We ask at which biaxial strain in the (111) plane the bulk modulus of Si (diamond) reaches 106 GPa, within 1 GPa, and answer this with calculations using PBEsol in Quantum ESPRESSO. We restrict the runs to -2, -1, 0, +1 and +2 %, and no intermediate settings are computed.

At +2 %, the first calculation yields 81 GPa. With the first run at the edge of the range and its value too low, every remaining candidate lies on one side. The search turns to 0 % and obtains 93 GPa. From the last two runs, a linear estimate gives about -2.2 %. The nearest setting we can use is -2 %, which yields 106 GPa. The value now falls within the tolerance, which ends the search after three runs.